## Adjustment of strain along [110] under uniaxial stress to set the Fermi velocity of Al2RhRu (P4/mmm)

At what strain along [110] under uniaxial stress does the Fermi velocity of Al2RhRu (P4/mmm) equal 5.09 ×10⁵ m/s to within 0.02 ×10⁵ m/s? This is determined by PBE calculations in the unnamed plane-wave code. Only the settings -2, -1, 0, +1 and +2 % can be computed.

A first calculation at 0 % returns 5.19 ×10⁵ m/s. The value exceeds the target, and the direction of the dependence is not yet known. A second run at -1 % gives 5.29 ×10⁵ m/s. From the last two runs a linear estimate gives about +1.0 %, so the next run is at +1 %, the nearest setting to it. It returns 5.08 ×10⁵ m/s. The deviation from 5.09 ×10⁵ m/s is within the tolerance. The search is complete after three runs.